The task is to find, among 10 crystals that contain tin, one whose formation energy is -2.835 eV/atom, within 0.100 eV/atom. I calculate candidates one by one with PBEsol in the unnamed code. Earlier calculations give the mean nearest-neighbour distance for each candidate, listed below.

```
candidate    structure  mean nearest-neighbour distance (Å)
Ti2SnPbO6         I4mm                               1.9637
SiSnP2           I-42d                               2.3928
InAu2Sn          P-3m1                               2.8056
PdSn2         fluorite                               2.7903
Ca2ZrSnO6         Pmm2                               2.0702
Sn3Sb            I-42d                               3.0346
CuSn2         fluorite                               2.7670
Li6SiSn2F18         P3                               1.8963
CuAuPd4Sn2        Pmmm                               2.7671
NiPd2Sn4            Cm                               2.6730
```

The choice follows a trend from earlier results for crystals that contain tin: a larger mean nearest-neighbour distance mostly comes with a higher formation energy. First comes Ti2SnPbO6. Its formation energy is -2.374 eV/atom. That is too high, so I take a crystal with a smaller mean nearest-neighbour distance next: Li6SiSn2F18, whose mean nearest-neighbour distance is 1.8963 Å. It gives -2.875 eV/atom. It falls within the tolerance, so this crystal is the one, found after two runs.